Identifying which of the crystals of space group R3m meets a set effective hole mass

This search looked for a crystal among 8 crystals of space group R3m whose effective hole mass was 0.831 mₑ to within 0.020 mₑ. Each candidate was calculated separately with r2SCAN in VASP 6.6.1.

The following values of minimum direct gap, one per candidate, came from earlier calculations.

\begin{tabular}{lr}
\hline
candidate & minimum direct gap (eV) \\
\hline
Al4B3As6N & 0.302 \\
Zn5Te4Se & 1.174 \\
Mg3Cd2Se2S3 & 2.382 \\
Si7Ge3 & 1.460 \\
Cs2ZrI3Br3 & 2.352 \\
CuSiAsS & 0.635 \\
Al4CdAs4Te & 1.254 \\
Ga3In2As4P & 0.383 \\
\hline
\end{tabular}

In earlier results for crystals of space group R3m, a larger effective hole mass was mostly found where the minimum direct gap was larger. This trend guided the search.

The first candidate was Al4B3As6N, with an effective hole mass of 0.303 mₑ.

The result was below the target, so the next candidate had a larger minimum direct gap. This was Cs2ZrI3Br3 (2.352 eV), which gave 0.820 mₑ.

The tolerance was met with this crystal, and the search ended.